Sought is the biaxial strain in the (100) plane that brings the density of Si3GeO8 (C2/m) to 4.53 g/cm³, to within 0.02 g/cm³, as calculated with rigid-ion Morse in LAMMPS. Runs can be done only at -3, -1.5, 0, +1.5 and +3 %.

A first calculation at 0 % yields 4.58 g/cm³. Next step: +1.5 %, chosen because the value is too high and stretching a crystal usually lowers its density. This run gives 4.50 g/cm³. The target of 4.53 g/cm³ lies between the results for 0 % and +1.5 %, which are neighbouring settings, but neither result is within the tolerance. The closest is +1.5 %, with 4.50 g/cm³. A straight line between the two results reaches the target at about +0.9 %.